A search was made for the biaxial strain in the (100) plane at which the density of W3Si4Ge2 (Cm) equals 10.191 g/cm³ to within 0.020 g/cm³, using PET-OMat-S as implemented in UPET 0.3.1. Calculations are available only at 0, +0.75, +1.5 and +2.25 %, so the search is confined to these settings.

The search begins at 0 %, where the value is 10.489 g/cm³. Because stretching a crystal usually lowers its density, a result that is too high points to the side of the range where +0.75 % lies, and the run at that setting gave 10.364 g/cm³. Drawing a straight line through the last two points suggests a setting of about +1.79 %. The calculation at +1.5 %, the nearest possible value, gives 10.241 g/cm³. A further step in the same direction, to +2.25 %, yields 10.118 g/cm³. The neighbouring settings +1.5 % and +2.25 % enclose the target of 10.191 g/cm³, yet both results miss it by more than the tolerance. The best available choice is therefore +1.5 %, which gives 10.241 g/cm³. A straight line between the two results meets the target near +1.80 %.

The complete series of runs, in the order in which it was carried out, is given in the following table.

| strain (%) | density (g/cm³) |
|---|---|
| 0 | 10.489 |
| 0.75 | 10.364 |
| 1.5 | 10.241 |
| 2.25 | 10.118 |